## Tuning the band gap of Sn2TeSe (Pmn2_1) by strain along [100] under uniaxial stress

At which strain along [100] under uniaxial stress does the band gap of Sn2TeSe (Pmn2_1) come to 0.924 eV, within 0.004 eV? Calculations with TASK in GPAW 26.7.0 are used to answer this. All structures had previously been relaxed with r2SCAN+rVV10. The available settings are limited to 0, +0.8, +1.6 and +2.4 %.

At +2.4 %, the first calculation gives 1.008 eV. The first run used the setting at one end of the range. Its value was too high. Only settings on one side are left, so +0.8 % is next. It gives 0.948 eV. Fitting a straight line to the last two results puts the target near +0.16 %. The run is made at 0 %, the nearest available setting, giving 0.923 eV. This run is within the tolerance. No further settings are tried.

Runs described in this section are collected below in the order they were carried out.

| strain (%) | band gap (eV) |
|---|---|
| 2.4 | 1.008 |
| 0.8 | 0.948 |
| 0 | 0.923 |